For AlGa3AsP3 (Cm), the biaxial strain in the (001) plane is varied until the calculated mean nearest-neighbour distance equals 2.417 Å within 0.002 Å. All runs use PET-OMat-S in UPET 0.3.1. Only the following settings can be evaluated: -1.5, 0, +1.5 and +3 %.

The first run, at -1.5 %, gives 2.375 Å. With the result too low, the next setting is chosen on the side indicated by physics: stretching a crystal usually moves its atoms apart. The run at +1.5 % returns 2.406 Å.

Using a linear estimate from the last two runs, the target lies at about +2.6 %. The nearest available setting, +3 %, gives 2.416 Å. The result agrees with the target of 2.417 Å within the tolerance, so no further runs are needed.